The task is to find the biaxial strain in the (0001) plane at which NaLiNb2O6 (R3) has a mean nearest-neighbour distance of 1.979 Å. A result within 0.001 Å counts. We use PBE in VASP 6.6.1. Runs are possible at -1.6, -0.8, 0, +0.8 and +1.6 %, and at no other setting.

We start at 0 %. The result is 1.972 Å. So far the value is too low. Since stretching a crystal usually moves its atoms apart, the search moves to +1.6 %. That run gives 1.986 Å.

A linear estimate gives about +0.80 %. We pick +0.8 %, the closest available setting. The run gives 1.979 Å. That meets the tolerance. No further runs are needed.

The runs above are summarised below. Read the table from top to bottom to follow the order of work.

| strain (%) | mean nearest-neighbour distance (Å) |
|---|---|
| 0 | 1.972 |
| 1.6 | 1.986 |
| 0.8 | 1.979 |